The task: find, among 10 crystals that contain nitrogen, a crystal whose effective hole mass equals 1.7 mₑ to within 0.1 mₑ. PBE calculations in VASP handle one candidate at a time. The table below lists the band gap for each candidate, taken from earlier calculations.

| candidate | band gap (eV) |
|---|---|
| YSc4Al2InN8 (Cm) | 2.172 |
| SiGe4SnN8 (C2/m) | 1.208 |
| LaTaN2F2 (Cmc2_1) | 2.341 |
| BaSrZn2N2F2 (P2_1/m) | 1.351 |
| Sc4In3N7 (C2/m) | 1.403 |
| InB2PN2 (P3m1) | 0.298 |
| AlN (P6_3/mmc) | 3.223 |
| NaCNO (R3m) | 4.431 |
| Al4Ga2As4PN (C222) | 0.309 |
| B6AsP2N3 (P31m) | 0.469 |

We let earlier results guide the choice: for crystals that contain nitrogen, the effective hole mass is mostly larger where the band gap is larger.

The search begins with SiGe4SnN8 and obtains 0.8 mₑ. The result falls short of the target. Next comes LaTaN2F2, whose band gap is larger at 2.341 eV, and it yields 1.7 mₑ. That matches the target 1.7 mₑ within the tolerance, and the search stops at this crystal after two runs.